The task is to find the biaxial strain in the (110) plane at which the minimum direct gap of BeO (zinc blende) reaches 7.2 eV, within 0.1 eV. This is answered by calculations with PBEsol in VASP 6.6.1. A run may be performed at each of the settings -1, 0, +1 and +2 %, but at no other setting.

Starting at -1 %, the calculation gives 7.5 eV.

The first run, at the extreme setting, gave a value that was too high, which leaves only one direction open. The run at 0 % comes next and yields 7.4 eV.

Taking the last two runs and assuming a straight line, the target is expected near +2.0 %. The nearest possible setting is +2 %, and it gives 7.0 eV.

A linear estimate from the last two results places the target at about +1.0 %. The closest setting available, +1 %, gives 7.2 eV.

This result is acceptable within the tolerance, which ends the search.